# Controlling the mean nearest-neighbour distance of AlGa2As2P (Imm2) with the strain along [001] under uniaxial stress

The task is to find the strain along [001] under uniaxial stress that gives AlGa2As2P (Imm2) a mean nearest-neighbour distance of 2.3907 Å within 0.0007 Å. Each run is an LDA calculation in GPAW. Calculations can only be done at -1.2, 0, +1.2 and +2.4 %.

The first run, at 0 %, gives 2.3860 Å. So far the value is too low. The next setting follows from the fact that stretching a crystal usually moves its atoms apart, which points to +1.2 %. Its result is 2.3893 Å.

That moved toward the target without reaching it, so the next run is at +2.4 %. It gives 2.3929 Å. The target of 2.3907 Å lies between the results for the neighbouring settings +1.2 % and +2.4 %, but neither is within the tolerance. The closer one is +1.2 %, at 2.3893 Å. A straight line between the two results reaches the target at about +1.7 %.